## A target mean nearest-neighbour distance among crystals that contain iron

Which of 15 crystals that contain iron has a mean nearest-neighbour distance of 2.1139 Å, within 0.0200 Å? The mean nearest-neighbour distance is calculated with PBEsol in the unnamed code for one candidate at a time.

Already known for each candidate is the mean atomic mass, given in the following table.

| candidate | structure | mean atomic mass (u) |
|---|---|---|
| V4Fe7RhSi4 | P-43m | 51 |
| InFe3Rh4 | Pmmm | 87 |
| Ba2Al3FeO8 | P3 | 39 |
| FeCuSe2 | R-3m | 69 |
| FeIrTeC | Pmn2_1 | 97 |
| FeCo4Pt3 | I4/mmm | 110 |
| Mg2CdFeO4 | P4/mmm | 35 |
| GaFe2AgTe4 | C2 | 100 |
| MnFeCoNi6Pd3 | Pm | 70 |
| FeNi | Pmmn | 57 |
| Mn5Fe3Pt8 | Amm2 | 125 |
| Fe9CoPt2 | P2/m | 79 |
| FeCo3Ge | Cmcm | 61 |
| LaFeSi | P4/nmm | 74 |
| FeCoSi | P-3m1 | 48 |

Earlier results for crystals that contain iron show that those with a higher mean atomic mass mostly have a larger mean nearest-neighbour distance, which guides the choice among these candidates. Calculated first, FeNi gives 2.4353 Å. Since the result is too high, the next candidate has a lower mean atomic mass. This is Mg2CdFeO4, at 35 u, and it gives 2.1056 Å. Since this is within the tolerance of the target value, this crystal is the one that was looked for, found after two runs.